### Finding the biaxial strain in the (0001) plane at which MgCo6Ge6 (P6/mmm) reaches a target in-plane stress

Here the biaxial strain in the (0001) plane is varied until the calculated in-plane stress of MgCo6Ge6 (P6/mmm) lies within 1.00 GPa of -5.97 GPa. All runs use PET-OMAD-S in UPET. Runs are possible only at the following settings: -3, -1.5, +1.5 and +3 %.

The initial run is made at +1.5 % and returns 4.76 GPa. It is known that more stretching needs more tensile stress. With the value so far too high, the workflow continues on the side this indicates and calculates -1.5 %, which yields -5.41 GPa. The result is within the tolerance, so the workflow accepts it and stops the search.